A volume per atom of 13.9 Å³, to within 0.5 Å³, is wanted from among 11 crystals of space group P4/n. The volume per atom is worked out in VASP 6.6.1 with PBE, one crystal at a time.

Each candidate's mean atomic mass is known beforehand. The values are as follows.

| candidate | mean atomic mass (u) |
|---|---|
| WMoO6 | 47.0 |
| CrWO6 | 41.5 |
| SrCaZrTiO6 | 36.3 |
| ZrHf4CoBi9 | 183.0 |
| HfV4Bi9 | 161.6 |
| Tm5NiBi9 | 185.6 |
| Sc5FeSb9 | 91.8 |
| Mn5NiSb5As4 | 82.8 |
| Zr5NiSb9 | 107.4 |
| Tb5NiSb9 | 129.9 |
| Tb5FeSb9 | 129.8 |

Among crystals of space group P4/n, a higher mean atomic mass has mostly gone with a larger volume per atom in earlier results. The search uses this as a guide, within crystals of space group P4/n.

For HfV4Bi9, the first candidate, the volume per atom is 25.1 Å³. Above the target, so the search moves to a lower mean atomic mass. WMoO6, with 47.0 u, gives 14.2 Å³. Having found the crystal that meets the target, the search stops after two runs.